Here we search for the biaxial strain in the (110) plane that gives HfO2 (P4_2/nmc) a band gap of 7.774 eV, within 0.010 eV. Each run is a calculation with GLLB-SC in GPAW 26.7.0. The crystal structures themselves come from an earlier relaxation with PBE, a separate method. For this question, the runs are limited to -3, -2, -1 and 0 %. Other settings cannot be computed here.

The first run, at 0 %, gives 7.821 eV. Here is what we know so far: the first run used the end of the range, and its value is too high. The remaining settings all lie on one side of it. Trying −2 % next, we get 7.674 eV.

Following a straight line through the last two runs, the target should be at about −0.6 %. So we try −1 %, the nearest available setting, and get 7.772 eV. We have hit the target of 7.774 eV closely enough, so no more runs are needed. In total the search took three runs.